Which of the 13 zinc-doped crystals that contain oxygen reaches a change in volume per atom of 2.5 %, within 0.2 %? To answer this, PBE calculations in VASP 6.6.1 are run for one candidate at a time. Each candidate's distance to the site's neighbours, known from earlier calculations, appears in the following table.

```
candidate   crystal structure                      defect  mean distance to neighbours (Å)
HfAl2CdO6               P-3m1  Zn-doped, cell of 40 atoms                            2.196
ScAlO3                    R32  Zn-doped, cell of 40 atoms                            2.131
Li2HfWO6                   R3  Zn-doped, cell of 40 atoms                            1.987
LiNiO2               I4_1/amd  Zn-doped, cell of 32 atoms                            2.047
Rb3AuO2                  R-3c  Zn-doped, cell of 24 atoms                            1.819
Mg2Al3GaO8               C2/m  Zn-doped, cell of 28 atoms                            2.090
ZrCdB2O6                  R-3  Zn-doped, cell of 40 atoms                            1.918
CdSiO3                    R32  Zn-doped, cell of 40 atoms                            1.916
NaLiN2O6                  R-3  Zn-doped, cell of 40 atoms                            2.151
LuAlO3                    R3m  Zn-doped, cell of 35 atoms                            2.175
InOF                     Fddd  Zn-doped, cell of 24 atoms                            2.113
GaInO3                    R32  Zn-doped, cell of 40 atoms                            2.177
Cu2S3O12                  R-3  Zn-doped, cell of 34 atoms                            2.104
```

Earlier results for zinc-doped crystals that contain oxygen show that those with a larger distance to the site's neighbours mostly have a smaller change in volume per atom, and this guides the choice.

A first calculation, for Zn-doped ScAlO3, yields a change in volume per atom of 1.5 %. With the result too low, Zn-doped LiNiO2 is chosen for its smaller distance to the site's neighbours of 2.047 Å. It yields 2.2 %. From a linear estimate through the last two results, the target lies near a distance to the site's neighbours of 2.011 Å. The closest remaining candidate is Zn-doped Li2HfWO6, at 1.987 Å, which gives 1.0 %. Contrary to expectation, the value for Zn-doped Li2HfWO6 is further from the target, showing that the distance to the site's neighbours is not the only factor. The search continues from here. With the result too low, Zn-doped CdSiO3 is chosen for its smaller distance to the site's neighbours of 1.916 Å. It yields -1.1 %. Moving away from the target, the result for Zn-doped CdSiO3 goes against the rule of thumb, and the distance to the site's neighbours is evidently not all that counts. The search goes on. Since the result is below the target, the next candidate has a smaller distance to the site's neighbours. The choice is Zn-doped Rb3AuO2 (1.819 Å), which gives 2.5 %. This crystal is the one the search was looking for, found after five runs.